Here is our question. Which of 8 crystals of three elements has a cohesive energy of 3.75 eV/atom, within 0.09 eV/atom? We calculate the cohesive energy for one candidate at a time, using AFQMC in the unnamed plane-wave code. The next table shows one known value per candidate. It is the mean nearest-neighbour distance, taken from earlier calculations.

| candidate | mean nearest-neighbour distance (Å) |
|---|---|
| CaGeO3 (cubic perovskite) | 2.02 |
| RbZnF3 (cubic perovskite) | 2.22 |
| MgBeC (half-Heusler) | 2.13 |
| SrSiO3 (cubic perovskite) | 1.98 |
| KZnF3 (cubic perovskite) | 2.20 |
| SrGeO3 (cubic perovskite) | 2.05 |
| SiPbO3 (cubic perovskite) | 2.00 |
| CaSiO3 (cubic perovskite) | 1.94 |

Here is a useful pattern from earlier results. Among crystals of three elements, the cohesive energy is mostly lower when the mean nearest-neighbour distance is larger. This guides the search.

The first candidate is CaSiO3. Its cohesive energy comes out as 6.09 eV/atom.

This result is too high. So we pick a crystal with a larger mean nearest-neighbour distance. We choose KZnF3, whose mean nearest-neighbour distance is 2.20 Å. It gives 3.81 eV/atom.

This crystal fits. The search is over.